Using rev-vdW-DF2 in VASP 6.6.1, I searched for the biaxial strain in the (0001) plane at which CdCl2 (R-3m) has a density of 4.07 g/cm³, within 0.01 g/cm³. The answer has to come from runs at -1.5, -0.75, 0, +0.75 and +1.5 %, as I cannot run at any other setting.

My first run was at -1.5 %, and the result is 4.14 g/cm³. The current value is too high. From physics, stretching a crystal usually lowers its density. The next setting is therefore -0.75 %, and there the value is 4.11 g/cm³. A straight line through the two latest runs points to about +0.25 %. The nearest available setting is 0 %, where I obtained 4.08 g/cm³. With this result the search is finished, after three runs in total.